There are 8 crystals of space group P2_1 to choose from, and the goal is a volume per atom of 11.93 Å³ within 0.09 Å³. Candidates are calculated in turn with r2SCAN+D3(BJ)-ATM in the unnamed code.

Every candidate has a known mean atomic mass, shown in the following table.

| candidate | mean atomic mass (u) |
|---|---|
| TiSiN2O | 24.0 |
| TeH6C8 | 15.3 |
| YNbO4 | 41.0 |
| H6C8O | 7.9 |
| SiGeN2O | 28.9 |
| YTaO4 | 55.6 |
| H6C8S | 8.9 |
| H6SeC8 | 12.1 |

In earlier results for crystals of space group P2_1, the mean atomic mass and the volume per atom mostly rise together. A higher mean atomic mass therefore points to a larger volume per atom, and that guides the choice.

Starting with SiGeN2O, the calculated volume per atom is 12.69 Å³.

Too high. The next candidate is TeH6C8, whose mean atomic mass is lower at 15.3 u, and it gives 11.93 Å³.

With this result inside the tolerance, the search is complete after two runs.